The aim is to find the biaxial strain in the (001) plane at which the in-plane stress of SrTe (rock salt) reaches −1.3 GPa, within 0.2 GPa. Calculations with PBEsol in ABINIT are used to answer this. Calculations are available only at the settings -1.6, -0.8, +0.8 and +1.6 %.

The initial run is made at −1.6 % and gives −1.7 GPa. The value so far is too low. Since more stretching needs more tensile stress, the next run used −0.8 %, which gave −0.8 GPa. Although the target of −1.3 GPa lies between the results for −1.6 % and −0.8 %, which are adjacent settings, neither result is within the tolerance. Of the two, −1.6 % comes closest, giving −1.7 GPa. Interpolating linearly between them, the target would be reached at about −1.24 %.